The aim was to find the biaxial strain in the (0001) plane at which the band gap of WS2 (P6_3/mmc) reached 1.373 eV, within 0.010 eV. Calculations with G0W0@PBE in VASP 6.6.1 were used. The calculations used structures relaxed beforehand with PBE+D3(BJ). Runs were possible only at -1.5, 0, +1.5 and +3 %.

A first calculation at 0 % returned 1.349 eV. One run below the target left the direction open, so the next was made at +1.5 %. It gave 1.324 eV. A straight line through the two latest runs gave about -1.4 % for the target, so the next run was at -1.5 %, the closest available. It gave 1.380 eV. The result fell inside the tolerance, so no further runs were made. The search took three runs.